Selecting crystals that contain gallium by band gap

We calculate the band gap of 12 crystals that contain gallium one after the other with r2SCAN in VASP, until a value lies within 0.08 eV of 0.83 eV. Earlier calculations give the mean nearest-neighbour distance of each candidate, listed below.

| candidate | structure | mean nearest-neighbour distance (Å) |
|---|---|---|
| Ga4SbP3 | P6_3mc | 2.401 |
| Al3Ga2BN6 | P31m | 1.773 |
| AlGa3InSb4As | Cm | 2.603 |
| Ga2In2SbAsP2 | Pm | 2.462 |
| LaGa2Ni | Cmmm | 2.633 |
| GaSb2AsP2 | Imm2 | 2.548 |
| AlGaInBiSb4 | Ama2 | 2.757 |
| Li2GaPd | F-43m | 2.615 |
| AlGa3Ru2 | C2 | 2.561 |
| GaAlP2 | P-4m2 | 2.365 |
| Ga3Ag2Sn | C2/m | 2.866 |
| Li2GaBiO4 | P-3m1 | 1.886 |

Within crystals that contain gallium, earlier results link a larger mean nearest-neighbour distance to a smaller band gap in most cases. Candidates are chosen with this in mind.

The first candidate is Li2GaBiO4, with a band gap of 1.28 eV. Since the value is above the target, the next candidate has a larger mean nearest-neighbour distance: Ga4SbP3 at 2.401 Å, giving 0.86 eV. This is the crystal the search was looking for.